This section asks which biaxial strain in the (0001) plane gives La2Te2S (R-3m) a density of 5.13 g/cm³, within 0.02 g/cm³. Each run is an r2SCAN+D3(BJ) calculation in VASP 6.6.1. The choice is restricted to the settings -3, -1.5, 0, +1.5 and +3 %, since runs are possible at these values only.

Our first run is at +1.5 % and gives 5.21 g/cm³. So far the value is too high. Since stretching a crystal usually lowers its density, the next run moves to the side that this points to, with +3 %, and gives 5.14 g/cm³. The result falls within the tolerance, which completes the search in two runs.